Take Mg3ZnO4 (C2/m). Which biaxial strain in the (001) plane gives it a minimum direct gap of 3.827 eV, to within 0.010 eV? We'll find out by running WC in FLEUR MaX-R8.1. The geometries here were relaxed with PBEsol first. These calculations used them as they were. We can't pick any setting we like. We can run at -3.6, -2.4, -1.2 and 0 %, and only there.

Let's begin at 0 %. We get 3.666 eV. The first run used the extreme setting. Its value came out too low. That leaves one direction. We try -1.2 % and get 3.756 eV. Draw a straight line through the last two runs. It hits the target at about -2.1 %. The nearest setting we can use is -2.4 %. There we get 3.830 eV. Close enough to 3.827 eV. We can stop.